Reaching a set minimum direct gap in MgCdS2 (P3m1) by changing the strain along [11-20] under uniaxial stress

The question is at which strain along [11-20] under uniaxial stress the minimum direct gap of MgCdS2 (P3m1) reaches 2.82 eV, within 0.01 eV. We answer it with LAK calculations in VASP. The atoms sit where a prior PBEsol relaxation put them. Any run has to use one of -3, -2, -1 and 0 %. Settings in between are not available.

The first calculation is at 0 %, and it gives 2.91 eV. The first run used an end of the available range and gave a value above the target. Only settings on one side remain, so -2 % is run next. It gives 2.85 eV. The linear estimate from the last two runs is about -3.0 %. The nearest setting we can use is -3 %: 2.82 eV. This is close enough to 2.82 eV, within the tolerance. The search ends after three runs.